**Setting the strain normal to the plane of AuSn (NiAs type) by variation of biaxial strain in the (0001) plane**

Target: strain normal to the plane of AuSn (NiAs type) equal to -0.68 %, within 0.20 %. The biaxial strain in the (0001) plane needed is found from HSE06 calculations in the unnamed code. The available settings are limited to -2.4, -1.2, +1.2 and +2.4 %.

At -1.2 %, 0.81 % is obtained. Because a crystal that is stretched in a plane usually gets thinner across it, and the value obtained so far is too high, the search was moved to +2.4 %. This run gave -1.59 %. A straight line through the last two runs reaches the target at about +1.0 %. The nearest available setting, +1.2 %, gives -0.77 %. The value is within the tolerance, and the search was stopped here, after three runs.